Selection of a crystal with a target elastic constant C12 from crystals of three elements

Calculations with PBE in SIESTA are used to identify which of 12 crystals of three elements has an elastic constant C12 of 37.42 GPa, within 5.00 GPa. The candidates are treated one at a time. The table below gives, for each candidate, the volume per atom from earlier calculations.

| candidate | structure | volume per atom (Å³) |
|---|---|---|
| RbKH2 | R-3m | 25.549 |
| CoRu2W | P4/mmm | 13.539 |
| LiAgSe | half-Heusler | 21.140 |
| Ba4GeBr4 | P-43m | 46.951 |
| Mg2SiO4 | spinel | 9.767 |
| Au2BrCl | P4/mmm | 21.414 |
| B2PN | R3m | 8.932 |
| NbAlRu2 | Heusler | 14.872 |
| BaCd3S4 | Pm-3m | 24.623 |
| KTlI2 | P-3m1 | 44.390 |
| LiAl2Rh | Heusler | 13.893 |
| ZnCuH3 | cubic perovskite | 8.677 |

Earlier results for crystals of three elements show that those with a larger volume per atom mostly have a lower elastic constant C12. This guides the choice of candidates.

The search begins with Ba4GeBr4, which gives 20.77 GPa. The result lies below the target. Moving to a smaller volume per atom, the next candidate is RbKH2, at 25.549 Å³, and it gives 6.94 GPa. Contrary to expectation from the rule of thumb, the result for RbKH2 moved away from the target. The volume per atom is thus only a partial guide, and the search goes on. As the value falls short of the target, the next candidate is chosen with a smaller volume per atom. This is LiAgSe (21.140 Å³), which yields 35.50 GPa. This crystal is therefore the one sought, and the search ends.